### A wanted strain normal to the plane for Ni3Si (Cu3Au type) by adjusting the biaxial strain in the (110) plane

The aim is the biaxial strain in the (110) plane at which Ni3Si (Cu3Au type) has a strain normal to the plane of -1.22 %, to within 0.20 %. Calculations use MACE-MPA-0 in MACE 0.3.16. Runs are restricted to -2, -1, +1 and +2 %, and the search is confined to these settings.

First, -1 %: the run gives 0.80 %.

It is known that a crystal that is stretched in a plane usually gets thinner across it. Because the current value is too high, the next run used +2 % and obtained -1.29 %. Since the result is within the tolerance, the search ends.